Strain along [1-100] under uniaxial stress needed to reach a target volume per atom for WS2 (R3m)

Sought here is the strain along [1-100] under uniaxial stress that gives WS2 (R3m) a volume per atom of 18.07 Å³ within 0.01 Å³. The values come from rev-vdW-DF2 in Quantum ESPRESSO 7.5. Runs are possible only at 0, +0.5, +1 and +1.5 %.

The search begins at 0 %, with a result of 17.97 Å³. So far the result is too low. Because stretching a crystal usually gives it more volume, the search turns to +0.5 %. The run there gives 18.02 Å³. Following a straight line through the last two runs leads to about +1.00 %. At +1 %, nearest to that, the result is 18.07 Å³. The target of 18.07 Å³ is met within the tolerance, and the search is complete after three runs.